The task was to set the pressure so that BaTiO3 (P4mm) had a lattice parameter c of 4.02 Å, within 0.01 Å. Calculations with PET-OMat-S in UPET answered it. We could run the calculations at 0, 2.5, 5 and 7.5 GPa and at no other settings.

At 0 GPa, the first run gave 4.23 Å. So far the result was too high. It is known that pressure usually shortens the lattice parameters. That pointed to 2.5 GPa as the next setting. The run gave 4.13 Å. From the last two runs, a straight line gave about 5.2 GPa. We took 5 GPa, the closest available. It gave 4.07 Å. We drew a straight line through the last two results. It hit the target near 7.1 GPa. We ran the closest setting, 7.5 GPa, and got 4.03 Å. The result was close enough to the target of 4.02 Å. The search ended after four runs.